For GaAs (wurtzite), the lattice parameter c should come to 6.6629 Å, within 0.0030 Å, and the task is to find the share of Ga replaced by Al that does this. Calculations are made with PBE in the unnamed plane-wave code. For reference, the settings that can be run are 0, 16.7, 66.7 and 83.3 %. Values in between cannot be computed directly.

First run: at 83.3 %, the value is 6.6482 Å.

The starting point was the extreme setting, and the value it produced was too low. Because no setting lies further out, the remaining candidates are all on one side. Running 16.7 % gives 6.6681 Å.

Between 16.7 % and 83.3 % the value passes the target, so 66.7 % is next. It gives 6.6540 Å.

The available settings do not allow a result within the tolerance of the target. The two neighbours 16.7 % and 66.7 % bracket the target of 6.6629 Å, but both miss it. The better of them is 16.7 %, with 6.6681 Å. Drawing a straight line between their results, the target is reached at about 35 %.

The runs described so far are listed below in the order in which they were done.

```
share replaced (%)   c (Å)
83.3                6.6482
16.7                6.6681
66.7                6.6540
```